## Looking through crystals that contain tin for a target effective electron mass

Using LDA+U in SIESTA, we search 9 crystals that contain tin for one with an effective electron mass of 0.326 mₑ, allowing a deviation of 0.009 mₑ. Candidates are calculated one at a time. The crystal structures were relaxed beforehand with r2SCAN, a different method from the one used for these calculations. For each candidate we already have the minimum direct gap from previous calculations:

| candidate | structure | minimum direct gap (eV) |
|---|---|---|
| Si2GeSnO8 | P-1 | 2.4 |
| SnO2 | P6_3/mmc | 1.2 |
| HfSnO4 | Pnc2 | 2.8 |
| BaSnO3 | I4/m | 1.5 |
| SnPbO3 | cubic perovskite | 2.0 |
| MgSnO3 | P4mm | 1.3 |
| MgSn2O5 | Cmcm | 1.9 |
| Ge3SnO8 | C2/m | 1.0 |
| SnSiO4 | I-4 | 3.6 |

In earlier results for crystals that contain tin, the minimum direct gap and the effective electron mass mostly rise together, so a larger minimum direct gap points to a larger effective electron mass. This guides the choice.

A first calculation for HfSnO4 gives 0.430 mₑ. That is too high. Moving to a smaller minimum direct gap, we take Si2GeSnO8, whose minimum direct gap is 2.4 eV. Its result is 0.331 mₑ. This crystal is the one we were looking for, so the search ends after two runs.